To find a maximum atomic spin moment of 4.363 μB, within 0.200 μB, among 10 crystals with the half-Heusler structure, I ran PBE calculations in Quantum ESPRESSO 7.5 for one candidate after another.

The volume per atom of each candidate is known from earlier calculations and is listed below.

| candidate | volume per atom (Å³) |
|---|---|
| MnPdSb | 20.070 |
| MnCoSb | 16.499 |
| CoMoSi | 14.215 |
| HfCoSi | 16.141 |
| CoNiSi | 12.920 |
| MnPtSb | 20.156 |
| MnClF | 16.482 |
| MnNiSb | 17.201 |
| MnAuSb | 22.343 |
| NiMoSi | 14.638 |

The choice of the next candidate is guided by earlier results for crystals with the half-Heusler structure, in which a larger volume per atom mostly coincided with a larger maximum atomic spin moment. For the first candidate, MnNiSb, the maximum atomic spin moment comes out as 3.625 μB. The value is too low. Moving to a larger volume per atom, the next candidate was MnPdSb, with 20.070 Å³, and it gave 3.947 μB. That is too low, so the next candidate should have a larger volume per atom: MnPtSb, at 20.156 Å³. It gave 3.885 μB. The rule of thumb failed for MnPtSb, whose result lies further from the target. Clearly the volume per atom is not the only influence. Since the result is below the target, I chose a crystal with a larger volume per atom, namely MnAuSb (22.343 Å³), which gave 4.210 μB. This is close enough: MnAuSb gives 4.210 μB, so no further candidates were calculated.